The search seeks, among 8 crystals that contain zinc, one with a minimum direct gap of 1.130 eV to within 0.100 eV, calculating each candidate in turn with PBEsol in Quantum ESPRESSO.

The table lists the volume per atom of each candidate as obtained in earlier calculations.

```
candidate   structure  volume per atom (Å³)
Zn3HgSe2S2         Cm                22.128
Zn2Al3GaO8       R-3m                 9.704
ZnCd3Te4        P-43m                32.618
Zn4Te3Se        P-4m2                26.490
ZnAlAsSe          R3m                22.589
ZnBe3O4          Amm2                 8.396
MgZn3O4            Cm                11.819
Ca2ZnP2        I4/mmm                24.962
```

Among crystals that contain zinc, a larger volume per atom has mostly gone with a smaller minimum direct gap in earlier results. The choice of candidates follows this rule.

The first calculation, of ZnBe3O4, yields 3.560 eV.

Too high, so the search turns to a larger volume per atom, choosing Zn4Te3Se (26.490 Å³), which gives 1.067 eV.

This crystal is therefore the one sought, and the search ends.